Target: a band gap of 0.789 eV, give or take 0.100 eV. Candidates: 14 crystals of space group Pmm2. Method: mBJ in VASP 6.6.1, one crystal per run. Before these calculations, the structures had been relaxed with PBEsol.

For each candidate we already have the mean atomic mass:

| candidate | mean atomic mass (u) |
|---|---|
| HfPbSO2 | 89.9 |
| AlGa3Sb4 | 90.4 |
| Ta3SbO10 | 58.9 |
| ZnHgPI | 106.0 |
| Hg2Pb2Te2SeS | 147.7 |
| AlGaSbP | 62.4 |
| ZnHgTeSe | 118.1 |
| Ba2LaTaO6 | 69.1 |
| HfSi2GeO8 | 36.3 |
| CaTi2PbO6 | 43.9 |
| Sr2NbBiO6 | 57.3 |
| Mg4TeSe2S | 51.9 |
| Ta2O5 | 63.1 |
| Zn4TeSe2S | 72.4 |

The choice is guided by earlier results for crystals of space group Pmm2, in which a higher mean atomic mass mostly meant a smaller band gap.

Starting with Sr2NbBiO6, we get a band gap of 1.590 eV. Too high. So next a crystal with a higher mean atomic mass: Zn4TeSe2S, whose mean atomic mass is 72.4 u. It gives 2.409 eV. Zn4TeSe2S moves us away from the target instead of toward it. The mean atomic mass alone does not settle it. We go on searching. Since that is too high, we pick a crystal with a higher mean atomic mass, namely ZnHgTeSe at 118.1 u. It gives 0.845 eV. So this is the crystal we were looking for.